### Finding a crystal with a given bulk modulus among crystals of four elements

We seek a crystal among 15 crystals of four elements with a bulk modulus of 216.34 GPa, within 6.00 GPa. The bulk modulus is computed for one candidate at a time. The calculations use PET-OMat-S in UPET.

From earlier calculations we have the following volumes per atom.

| candidate | volume per atom (Å³) |
|---|---|
| AlGa3BiAs3 (Pm) | 26.08 |
| Fe3CoNi7Pd (Pmm2) | 11.41 |
| Rb2CdSnI6 (P4/m) | 44.73 |
| MnFeCo6Si8 (R3) | 10.97 |
| GaNiIrBi (Pmn2_1) | 18.32 |
| Al2GaInSb4 (Pm) | 31.71 |
| Al2Ga3InN6 (Cm) | 12.02 |
| MnFe6PdPt2 (P4mm) | 12.95 |
| Ga5InSb3P3 (Pm) | 26.11 |
| Li2MgMnPd4 (R-3m) | 14.56 |
| Mg2Cd2Te3Se (Pmm2) | 33.53 |
| Ta2NbSiC2 (I4mm) | 14.17 |
| FeCo3Ni3Pd (P4mm) | 11.54 |
| Zr2HfTiSi4 (Pm) | 16.94 |
| VGaPb2O6 (P4/mmm) | 12.19 |

The choice rests on earlier results for crystals of four elements. There, a larger volume per atom mostly comes with a lower bulk modulus.

The first calculation is for Mg2Cd2Te3Se. It yields 36.88 GPa.

The value falls short of the target. We pick a smaller volume per atom. MnFeCo6Si8 has 10.97 Å³ and yields 212.76 GPa.

That is the crystal we wanted. The search took two runs.